The aim was to find the strain along [110] under uniaxial stress at which SrSnBi2 (I4/mmm) attained a density of 8.58 g/cm³ within 0.01 g/cm³. Calculations were performed with PET-OMAD-S in UPET. Only the settings -1.6, -0.8, 0, +0.8 and +1.6 % were available for the calculations.

The starting point was 0 %, with a result of 8.63 g/cm³. It is known that stretching a crystal usually lowers its density. As the current value was too high, +1.6 % was tried next and yielded 8.58 g/cm³. The result was accordingly accepted as matching the target of 8.58 g/cm³, and the search was stopped.